To find a crystal among 12 films with (11-20) faces whose ionisation energy equals 5.15 eV within 0.06 eV, we calculated the ionisation energy candidate by candidate using r2SCAN+D4 in the unnamed plane-wave code. The geometries underlying these results were relaxed with r2SCAN in a preceding step.

Earlier calculations provide the band gap for each candidate, and these values are collected in the following table.

<table>
<tr><th>candidate</th><th>crystal structure</th><th>film</th><th>band gap (eV)</th></tr>
<tr><td>Be4CdSe2S3(11-20)</td><td>R3m</td><td>3.6 Å</td><td>3.6</td></tr>
<tr><td>GaInAs2(11-20)</td><td>R3m</td><td>10.4 Å</td><td>1.1</td></tr>
<tr><td>Cd3SeS2(11-20)</td><td>P-3m1</td><td>7.7 Å</td><td>0.6</td></tr>
<tr><td>CaSb2O6(11-20)</td><td>P-31m</td><td>10.6 Å</td><td>2.5</td></tr>
<tr><td>MgS2(11-20)</td><td>R-3m</td><td>4.0 Å</td><td>2.1</td></tr>
<tr><td>GaInBiAs(11-20)</td><td>R3m</td><td>8.8 Å</td><td>0.8</td></tr>
<tr><td>HgZnTe2(11-20)</td><td>R3m</td><td>4.4 Å</td><td>1.9</td></tr>
<tr><td>MgZnSe2(11-20)</td><td>P3m1</td><td>6.2 Å</td><td>3.1</td></tr>
<tr><td>ZnSe(11-20)</td><td>wurtzite</td><td>6.1 Å</td><td>2.8</td></tr>
<tr><td>Zn2BeSe2S(11-20)</td><td>P3m1</td><td>9.5 Å</td><td>2.8</td></tr>
<tr><td>Al2In2P3N(11-20)</td><td>P3m1</td><td>9.6 Å</td><td>1.1</td></tr>
<tr><td>ZnHgTeSe(11-20)</td><td>P3m1</td><td>4.3 Å</td><td>2.4</td></tr>
</table>

Since earlier results for films with (11-20) faces show that a higher ionisation energy is mostly found where the band gap is larger, the search was directed accordingly.

The initial calculation, for ZnHgTeSe(11-20), gives 5.80 eV. The value exceeds the target, and we therefore selected HgZnTe2(11-20), whose band gap of 1.9 eV is smaller. Its calculation gives 5.45 eV. As the value lies above the target, the search continued with GaInAs2(11-20), which has a smaller band gap of 1.1 eV and gives 5.12 eV. Its value matches the target of 5.15 eV within the tolerance, so this is the crystal that was sought.